## Share of O replaced by Se needed for a given longitudinal speed of sound in CaO (rock salt)

At what share of O replaced by Se is the longitudinal speed of sound of CaO (rock salt) equal to 6.746 km/s, within 0.200 km/s? PBEsol calculations in VASP 6.6.1 give the answer. The search is limited to 0, 25, 50, 75 and 100 %, as runs at other settings are not possible.

First run: 0 %, result 8.069 km/s. Starting at the extreme setting left a value that is too high. Every remaining setting lies on one side. The next run uses 50 % and gives 5.964 km/s.

A straight line through the last two runs reaches the target at about 31 %. The nearest available setting is 25 %, which gives 6.751 km/s. The result lies within the tolerance, so no further run is needed.